Screening crystals that contain silicon for a target minimum direct gap

The aim is to identify which of 14 crystals that contain silicon has a minimum direct gap of 3.42 eV, within 0.20 eV. The minimum direct gap is calculated for one candidate at a time, using LAK in VASP 6.6.1. The atomic positions and cell parameters were fixed at the result of a preceding relaxation with r2SCAN.

The following table lists the candidates and their known mean atomic mass.

\begin{tabular}{lr}
\hline
candidate & mean atomic mass (u) \\
\hline
SiGeP2O (P2\_1) & 35.73 \\
Na2MgSiO4 (C222\_1) & 20.30 \\
Zr3SiO8 (Pmmm) & 35.81 \\
Si3GeSn4 (Pmm2) & 78.97 \\
HfSi3Ge2N8 (Cc) & 37.15 \\
Zr3SiO8 (P2/m) & 35.81 \\
Si3Ge2SnN8 (Cc) & 32.88 \\
HfSiSn2O8 (R3m) & 47.67 \\
SnSiO4 (P-42\_1m) & 35.13 \\
SiGeO4 (Pc) & 27.45 \\
HfSi5N8 (I-4) & 30.78 \\
Mg2SiGeSe6 (R3) & 62.32 \\
ZrSiGe2O8 (Cmmm) & 32.71 \\
Si3Ge2PbC2 (Pm) & 57.59 \\
\hline
\end{tabular}

Previous calculations on crystals that contain silicon show a tendency for the minimum direct gap to be smaller when the mean atomic mass is higher. This tendency informs the choice of the next candidate.

The search begins with Si3GeSn4. Its minimum direct gap is calculated to be 0.18 eV. Since the result falls short of the target, the next candidate should have a lower mean atomic mass. HfSiSn2O8, at 47.67 u, is selected and yields 3.48 eV. This crystal is therefore the one sought, and the search ends after two runs.